# Exercise: the thickness of a film with (11-20) faces that gives Zn4TeS3 (P3m1) a chosen ionisation energy

Exercise: at which thickness of a film with (11-20) faces does the ionisation energy of Zn4TeS3 (P3m1) reach 5.285 eV, within 0.030 eV? Calculations with PBEsol in Quantum ESPRESSO 7.5 answer this. We may compute the crystal at 3.9, 5.9, 7.8 and 9.8 Å and at no other setting.

At 7.8 Å, the first run gives 5.537 eV. One run above the target fixes no direction, so a second is made at 5.9 Å, giving 5.708 eV. That went the wrong way, so the next setting is 9.8 Å, across from the earlier runs. It yields 5.292 eV. This matches 5.285 eV within the tolerance, which ends the search.